At which pressure does the density of Ba2TiPbO6 (P4/mmm) come to 7.510 g/cm³, within 0.030 g/cm³? We settle this by calculations with r2SCAN in the unnamed plane-wave code. Calculations are available only at the following settings: 0, 5, 10 and 15 GPa.

We begin at 0 GPa and obtain 7.290 g/cm³. With the result too low, we can rely on a simple physical fact: pressure raises the density. The setting that this suggests next is 5 GPa, and it gives 7.524 g/cm³. This is close enough to 7.510 g/cm³ to end the search, which took two runs in total. An interpolation between the runs places the exact value of 7.510 g/cm³ at roughly 4.70 GPa.